Which pressure gives InAgO2 (R-3m) a density of 7.916 g/cm³? A deviation of up to 0.040 g/cm³ is accepted. The density is calculated with PET-OMat-S+D3(BJ) in UPET. Calculations can be done for 0, 4, 8 and 16 GPa and for no other setting.

Start at 4 GPa. This gives 7.303 g/cm³.
Current value: too low. Because pressure raises the density, we move to 8 GPa. Result: 7.524 g/cm³.
A straight line through the last two results points to 15.1 GPa. The nearest setting we can use is 16 GPa. It gives 7.922 g/cm³.
That is within the tolerance, so no further run is needed. Total: three runs.